**Finding the biaxial strain in the (100) plane that gives ZnH2SO5 (P-1) a target minimum direct gap**

The target is a minimum direct gap of 6.708 eV for ZnH2SO5 (P-1), within 0.020 eV. We calculate with HSE06@PBE in GPAW to locate the biaxial strain in the (100) plane that gives it. Before these calculations, we relax the crystal structures with r2SCAN. Runs are available at -3.6, -2.4, -1.2 and 0 % and at no other setting.

A first calculation at 0 % gives 6.552 eV. With the first run at an end setting already too low, the search continues in the one direction left open. It tries −1.2 % and obtains 6.661 eV. The step helps but not enough. A run further on, at −3.6 %, returns 6.838 eV. From the last two runs, a linear estimate puts the target at about −1.8 %. The run at −2.4 %, the nearest available setting, returns 6.760 eV. The search ends without a suitable setting. The target of 6.708 eV lies between the results for −2.4 % and −1.2 %, which are neighbours, but neither falls within the tolerance. The closest is −1.2 %, with 6.661 eV, and a straight line between the two results reaches the target at about −1.8 %.